The aim is to find, among 14 crystals of four elements, one with a bulk modulus of 97 GPa (tolerance 7 GPa). Each candidate is calculated in turn with PET-OMAD-S in UPET. Each candidate's volume per atom, from earlier calculations:

```
candidate    structure  volume per atom (Å³)
NbAu3Se3S          R3m                26.838
Zn3Cd3SeS5          Cm                22.405
Si3Ge3PbC         P3m1                20.463
ZrHfGe2O8          I-4                10.305
Y4GaPd4Bi         P4/m                21.205
BeCdSi2As4         I-4                21.175
YSc3Ni4Bi4       P-43m                20.107
AlBPN             P3m1                11.413
Si4Ge2SnC3        P3m1                15.232
Ti2NbCN2          P3m1                 9.906
Ga2Tl2Te3Se       Cmcm                28.516
Sc6In2CN         Fm-3m                17.731
AlB3As2P2          R3m                14.619
MgZn3Hg2Se6         Cm                24.987
```

The choice is guided by earlier results for crystals of four elements: where the volume per atom is larger, the bulk modulus is mostly lower.

Starting with AlBPN, the bulk modulus comes out as 166 GPa.

Above the target, hence Sc6In2CN next, whose volume per atom of 17.731 Å³ is larger. Result: 103 GPa.

That is within tolerance. This crystal is the one looked for, and the search ends.